For LaSe (rock salt), the thickness of a film with (110) faces is sought at which the mean nearest-neighbour distance equals 2.996 Å to within 0.003 Å. The calculations use MACE-MPA-0 in MACE. Calculations are possible at 4.3, 8.5, 12.8 and 17 Å and at no other settings.

A first run is made at 8.5 Å. It gives 2.989 Å.

As the value is below the target and one run cannot show the direction, the next run is at 4.3 Å. The result is 2.906 Å.

The direction was wrong, and so the next run is made at 12.8 Å. It yields 2.997 Å.

This is within the tolerance, and the search ends here.